At which biaxial strain in the (110) plane does the density of NaCl (rock salt) come to 2.138 g/cm³, within 0.005 g/cm³? Calculations with PET-MAD-S 1.6 in UPET 0.3.1 answer the question. Runs exist only at the following settings: -1.2, 0, +1.2 and +2.4 %.

The first run, at 0 %, gives 2.207 g/cm³. Because the value is too high and stretching a crystal usually lowers its density, the search chooses +1.2 % next. That run returns 2.174 g/cm³. A linear estimate from the last two runs puts the target near +2.5 %. We run at +2.4 %, the closest setting available, and obtain 2.141 g/cm³. That matches the target of 2.138 g/cm³ within the tolerance, and the search ends after three runs.